# A crystal with a target elastic constant C11 among crystals of space group P4/nmm that contain gallium

An elastic constant C11 of 187.36 GPa, within 5.00 GPa, is the target. The 9 candidates are crystals of space group P4/nmm that contain gallium, and each is calculated individually with PET-OMat-S in UPET.

The table below lists the formation energy for each candidate. The values come from earlier calculations.

| candidate | formation energy (eV/atom) |
|---|---|
| YMnGa | −0.3341 |
| BaZn2Ga2 | −0.3400 |
| LaZn2GaAs | −0.5129 |
| Cr4GaIn | 0.1287 |
| ZnCr4Ga | 0.0622 |
| MgCr4Ga | 0.1578 |
| SrGa2CdPd | −0.5376 |
| YTiGa | −0.4308 |
| Cr4AlGa | −0.0782 |

The choice of candidates rests on earlier results for crystals of space group P4/nmm that contain gallium. In these, the elastic constant C11 is mostly higher where the formation energy is higher.

The search starts with YTiGa, which gives 100.53 GPa.

A result that is too low calls for a higher formation energy. The candidate ZnCr4Ga has 0.0622 eV/atom. It yields 161.76 GPa.

Since the result is too low, MgCr4Ga is chosen next for its higher formation energy of 0.1578 eV/atom. It yields 189.78 GPa.

The result meets the target of 187.36 GPa within the tolerance. This crystal is the one sought, and the search ends after three runs.